The question is which biaxial strain in the (0001) plane brings the mean nearest-neighbour distance of GeBi4Te7 (P-3m1) to 3.072 Å, within 0.001 Å. Each run uses rev-vdW-DF2 in Quantum ESPRESSO. Runs can be made at -1, -0.5, 0, +0.5 and +1 % and at no other settings.

At 0 %, the result is 3.082 Å. It is known that stretching a crystal usually moves its atoms apart. With the current value too high, the next setting is -0.5 %, giving 3.076 Å. A linear estimate from the last two runs puts the target near -0.83 %. The closest setting, -1 %, yields 3.070 Å. No available setting hits 3.072 Å. The results for the neighbours -1 % and -0.5 % bracket it without either falling within tolerance. The best is -1 % at 3.070 Å. Linear interpolation estimates about -0.83 %.

Run log, in the order the calculations were made:

```
strain (%)  mean nearest-neighbour distance (Å)
0                                         3.082
-0.5                                      3.076
-1                                        3.070
```